**Finding the right strain along [11-20] under uniaxial stress for a chosen volume per atom in NbWTe2Se2 (P-6m2)**

The task is to find the strain along [11-20] under uniaxial stress at which NbWTe2Se2 (P-6m2) has a volume per atom of 23.333 Å³, within 0.009 Å³, using rev-vdW-DF2 calculations in VASP 6.6.1. The search is confined to -1.5, -1, -0.5 and 0 %, as these are the only settings at which runs can be made.

A first calculation is made at 0 %. It returns 23.460 Å³.

The result so far is too high, and physics points the way: stretching a crystal usually gives it more volume. Moving accordingly to -1 % gives 23.337 Å³. With that, the target of 23.333 Å³ is met within the tolerance after two runs.